This section seeks the strain along [110] under uniaxial stress that brings the band gap of LiZnP (half-Heusler) to 1.069 eV, within 0.007 eV. The calculations are done with WC in Elk 10.4.9. Before these calculations, all structures were relaxed with PBEsol. Only the settings 0, +0.75, +1.5 and +2.25 % were available for the runs.

A first run is made at 0 % and gives 1.150 eV. A value that is too high at an end of the range leaves just one direction to go. So the search moves to +1.5 %. This run gives 1.082 eV.

Moving on in the same direction, the next run is at +2.25 % and gives 1.048 eV. No setting reaches the target. The neighbouring settings +1.5 % and +2.25 % give results on either side of 1.069 eV, but neither lies within the tolerance. The closer of the two is +1.5 %, with 1.082 eV. A straight line between the two results reaches the target at about +1.79 %.